Which biaxial strain in the (0001) plane gives SrAu2 (P6/mmm) the wanted volume per atom

The question is at which biaxial strain in the (0001) plane the volume per atom of SrAu2 (P6/mmm) reaches 24.868 Å³, within 0.020 Å³. I answered it with PBE+D3(BJ) calculations in CP2K 2026.2. Settings other than -1.5, -1, -0.5 and 0 % cannot be run.

Starting at -1 % gives 24.709 Å³. The value so far is too low. Since stretching a crystal usually gives it more volume, the next run was 0 %, which gave 24.906 Å³.

The target lies between the results at -1 % and 0 %, so the next run is at -0.5 %, between them. It gives 24.803 Å³. Between the neighbouring settings -0.5 % and 0 %, the result crosses 24.868 Å³, but neither one is within the tolerance. So no available setting meets the target. The closest result is 24.906 Å³, from 0 %. Linear interpolation puts 24.868 Å³ at about -0.18 %.